### Search among crystals of space group Fm-3m for a target effective electron mass

Among 8 crystals of space group Fm-3m, the search looks for an effective electron mass of 0.37 mₑ, allowing 0.01 mₑ. Each candidate is calculated separately with rSCAN in GPAW. Known values of the band gap, from previous calculations, for all candidates:

```
candidate  band gap (eV)
Ba2MgTeO6            3.0
Na2TeBr6             2.0
Rb2TeBr6             2.1
Li3P                 1.9
Cs2TeBr6             2.2
Li3As                1.6
Li3Sb                1.0
Ba2MgWO6             3.3
```

The search is guided by earlier results for crystals of space group Fm-3m, in which a larger band gap mostly came with a larger effective electron mass.

1. The search starts with Rb2TeBr6, which gives 0.41 mₑ.
2. The result exceeds the target. Next comes Na2TeBr6, whose band gap is smaller at 2.0 eV. Result: 0.37 mₑ.

This matches 0.37 mₑ within the tolerance. The search ends here.